Which strain along [001] under uniaxial stress yields a mean nearest-neighbour distance of 2.741 Å (within 0.001 Å) for W3MoTe8 (Imm2)? We answer with rev-vdW-DF2 calculations in CP2K 2026.2. The set of possible settings consists of -2.25, -1.5, -0.75 and 0 % and nothing in between.

At 0 %, the first calculation yields 2.757 Å. The current result is too high. We use the fact that stretching a crystal usually moves its atoms apart and choose −1.5 % as the next setting. This run gives 2.746 Å. The last two runs, joined by a straight line, reach the target near −2.18 %. The run at −2.25 %, the nearest setting, returns 2.741 Å. We accept this result, since it falls within the tolerance around the target 2.741 Å. The search ends after three runs.